# Finding the share of La replaced by Y that gives LaCd (CsCl type) a set lattice parameter a

Using VASP 6.6.1 with PBEsol, we change the share of La replaced by Y for LaCd (CsCl type) until its lattice parameter a lies within 0.0100 Å of 5.4579 Å. Only 0, 33.3, 66.7 and 100 % are available as settings for the runs.

The first run, at 66.7 %, gives 5.3039 Å.
That is too low, and one run does not show which way to go, so a second run follows at 100 %: 5.2137 Å.
A linear estimate based on the last two runs gives about 10 %. The closest setting available is 0 %, with 5.4588 Å.
The result is close enough to 5.4579 Å, and the search ends here.

All runs described above appear below in the order in which they were carried out.

```
share replaced (%)   a (Å)
66.7                5.3039
100                 5.2137
0                   5.4588
```